The question addressed here is at which biaxial strain in the (0001) plane the strain normal to the plane of SnS2 (P6_3mc) reaches -1.49 %, within 0.10 %. It is answered by PBE+D3 calculations in CP2K 2026.2. The available runs are restricted to -1.6, -0.8, +0.8 and +1.6 %, and no intermediate settings can be computed.

The first run, at -1.6 %, gives 1.35 %. The current value is too high. It is known that a crystal that is stretched in a plane usually gets thinner across it. The search therefore moves to -0.8 %, which yields 0.69 %. The straight line through the two most recent results meets the target at roughly +1.84 %. At +1.6 %, the nearest setting that can be used, the calculation gives -1.42 %. With this result inside the tolerance, the search ends.